Which of the 9 crystals of space group Pa-3 reaches a minimum direct gap of 3.05 eV, within 0.10 eV, follows from calculations with r2SCAN in VASP, run for one candidate at a time.

The following table gives the mean nearest-neighbour distance of each candidate from earlier calculations.

| candidate | mean nearest-neighbour distance (Å) |
|---|---|
| GeO2 | 1.92 |
| SiN2 | 1.61 |
| PtAs2 | 2.45 |
| RuSe2 | 2.48 |
| SnS2O6 | 1.60 |
| SnTe2O6 | 1.89 |
| AlSb | 2.64 |
| PtN2 | 1.64 |
| BaO2 | 1.90 |

In earlier results for crystals of space group Pa-3, the minimum direct gap is mostly smaller when the mean nearest-neighbour distance is larger. The candidates are chosen with this in mind.

The first result, for GeO2, is 1.85 eV.

The result falls short of the target. The search moves to a smaller mean nearest-neighbour distance and takes PtN2 (1.64 Å), which gives 1.87 eV.

Too low. A candidate with a smaller mean nearest-neighbour distance follows, namely SnS2O6 at 1.60 Å, and yields 3.01 eV.

With this match, the search concludes after three runs.